This search looks for the biaxial strain in the (001) plane at which the strain normal to the plane of BAs (zinc blende) equals 0.797 %, to within 0.100 %. All runs are done with PBE in GPAW. The available settings are -3, -1.5, +1.5 and +3 %, and no others can be run.

At +3 %, the first value is −1.466 %. So far the result is too low. It is known that a crystal that is stretched in a plane usually gets thinner across it. This points to −1.5 % as the next setting, which gives 0.733 %. This result is close enough to the target, so no further run is needed.